From a set of 16 films with (100) faces, a crystal with an ionisation energy of 7.386 eV, allowing a deviation of 0.100 eV, is to be found. Each candidate is calculated individually in VASP 6.6.1 at the r2SCAN level. Relaxed structures from PBE served as input for the calculations reported here.

For each candidate, the band gap obtained in earlier calculations is shown below.

\begin{tabular}{lrrr}
\hline
candidate & crystal structure & film & band gap (eV) \\
\hline
AlIn2AsP2(100) & Imm2 & 6.2 Å & 0.94 \\
InTe(100) & I4/mcm & 12.9 Å & 0.57 \\
Si3GeC2(100) & Imm2 & 6.5 Å & 0.50 \\
NbVO5(100) & Pmn2\_1 & 5.6 Å & 2.44 \\
Ti2SO3(100) & – & 9 Å, S at the surface & 0.31 \\
Ga2In3P5(100) & I-4m2 & 8.2 Å & 1.52 \\
HfO2(100) & – & 10 Å, O at the surface & 4.59 \\
SnPbSe2(100) & P4/nmm & 8.7 Å & 1.01 \\
NaBiS2(100) & Fdd2 & 10.2 Å & 1.16 \\
GaIn2Sb2As(100) & Imm2 & 8.9 Å & 1.00 \\
YSc5N6(100) & C2/m & 13.8 Å & 0.36 \\
Na6PbO5(100) & I4mm & 11.7 Å & 0.26 \\
GaIn2Sb3(100) & I-4m2 & 9.2 Å & 0.71 \\
Mg4ZnS5(100) & C2/m & 21.2 Å & 1.73 \\
AuPS4(100) & I-4 & 6.6 Å & 1.26 \\
In5As4P(100) & I-4m2 & 6.5 Å & 0.78 \\
\hline
\end{tabular}

In earlier results for films with (100) faces, the ionisation energy is mostly higher when the band gap is larger. The selection of candidates is based on this.

1. A first calculation is made for YSc5N6(100), yielding 3.936 eV.
2. A larger band gap is sought in the next candidate because the last result lies below the target. This leads to HfO2(100), with 4.59 eV, which gives 7.350 eV.

This crystal is therefore accepted as the one looked for, and the search is concluded.